**Search over isotropic strain for a prescribed band gap in CsSnI3 (cubic perovskite)**

Calculations with PBE in the unnamed plane-wave code were used to find the isotropic strain that brings the band gap of CsSnI3 (cubic perovskite) to 0.46 eV within 0.02 eV. Within this data set, the setting takes the values -3, -2.4, -1.8, -1.2, -0.6 and 0 % only.

At -1.8 %, the first calculation yields 0.21 eV. As the value is below the target and its dependence on the setting is not yet known, a further run was made at 0 %, yielding 0.45 eV. The deviation from the target of 0.46 eV is within the tolerance, and the search ends after two runs.